Calculations with MACE-MPA-0 in MACE are used to find out which share of Ta replaced by Nb brings the volume per atom of LiTaO3 (R3c) to 10.970 Å³, to within 0.010 Å³. It should be kept in mind that runs are possible only at 0, 25, 50 and 75 %.

A first run is made at 0 %, and it gives 10.866 Å³. Since the first result was too low and it came from the setting at the very end of the range, the search had to move in the only direction left. This led to 50 %, which gave 10.976 Å³. This is within the tolerance of the target, so the search ends here.